Task: find the pressure at which the lattice parameter c of Zr2PbO3 (P-6m2) reached 9.87 Å, within 0.02 Å. Calculations were run with PBEsol in GPAW. Settings available for the runs: 0, 3, 6 and 9 GPa. Nothing in between could be run.

Run 1 was made at 0 GPa and gave 10.11 Å. So far the result was too high. It is known that pressure usually shortens the lattice parameters. On that basis 6 GPa was chosen next. It gave 9.79 Å. Target bracketed by 0 GPa and 6 GPa. Next run at 3 GPa, in between: 9.91 Å. The search stopped without success. Runs at the neighbouring settings 3 GPa and 6 GPa fell on either side of the target, 9.87 Å, both outside the tolerance. 3 GPa was the closer, with 9.91 Å. By linear interpolation the target corresponded to about 4.0 GPa.